The question considered is which of 12 crystals that contain germanium reaches a band gap of 1.20 eV, with a tolerance of 0.20 eV. The band gap is computed candidate by candidate, with HSE06 in VASP 6.6.1. Prior to these calculations, all structures had been relaxed using PBEsol. The candidates and their known mean atomic mass are as follows.

| candidate | mean atomic mass (u) |
|---|---|
| Si20Ge2SnPb (P1) | 43.0 |
| Ti2GeO6 (C2) | 29.4 |
| Si3Ge13 (P3m1) | 64.3 |
| ZrSiGe2O8 (P3m1) | 32.7 |
| Si2Ge3Sn (C222) | 65.5 |
| SiGe (Pm) | 50.4 |
| Ru3MoGe4 (R3) | 86.2 |
| TiGeO4 (P-42_1m) | 30.7 |
| Mg8Si3Ge (Pm-3m) | 29.3 |
| Al2GeO5 (Pnma) | 25.8 |
| SiGe3 (Pmn2_1) | 61.5 |
| Sr4Ca4GeSn3 (Pm) | 78.3 |

In earlier results for crystals that contain germanium, the band gap was mostly smaller when the mean atomic mass was higher. This tendency is used to select among the candidates.

Calculated first, Si3Ge13 has a band gap of 0.75 eV. Since the result is below target, SiGe3 is chosen for its lower mean atomic mass of 61.5 u. It gives 0.76 eV. Too low, so the search moves to a lower mean atomic mass. SiGe, with 50.4 u, gives 1.13 eV. The search therefore ends with this crystal, having required three runs in total.